Finding the pressure that gives Sb2TeS2 (I4/mmm) a chosen lattice parameter c

The task was to set the pressure so that Sb2TeS2 (I4/mmm) had a lattice parameter c of 12.04 Å, within 0.02 Å. Calculations with PBE+D3(BJ) in VASP 6.6.1 answered it. The answer had to come from runs at 0, 1.5, 3, 4.5 and 6 GPa. Those were the only settings allowed.

First we tried 6 GPa. That gave 11.97 Å.

So far the result was too low. It is known that pressure usually shortens the lattice parameters. That pointed to 4.5 GPa as the next setting. The run gave 12.04 Å. The target of 12.04 Å was met at 4.5 GPa, with 12.04 Å. That took two runs.